**Selection from crystals that contain barium by refractive index**

Which of 11 crystals that contain barium has a refractive index of 2.458, within 0.020? We calculate the refractive index one candidate at a time with r2SCAN in the unnamed plane-wave code.

Below, each candidate is given with its minimum direct gap from prior calculations.

```
candidate	structure	minimum direct gap (eV)
BaTiO3	R-3	4.022
BaBiAsO6	P312	2.301
Ba2ZrO4	I4/mmm	3.767
Ba2LaNbO6	C2/m	3.710
Ba2ZrSnO6	Fm-3m	4.836
Ba2HfO4	I4/mmm	4.036
Ba3CaNb2O9	P-3m1	3.440
Ba2ScTaO6	Fm-3m	3.628
BaSrTi2O6	Fm-3m	2.214
Ba2SrTi3O9	Pm	2.985
Ba2HfS4	I4/mmm	1.327
```

The choice of the next candidate follows a trend seen in earlier results for crystals that contain barium: a larger minimum direct gap mostly accompanies a lower refractive index.

The first candidate is BaSrTi2O6, with a refractive index of 2.418. The value is too low. Next comes Ba2HfS4, with a smaller minimum direct gap of 1.327 eV, giving 2.467. No further candidates need to be examined, since this crystal meets the tolerance.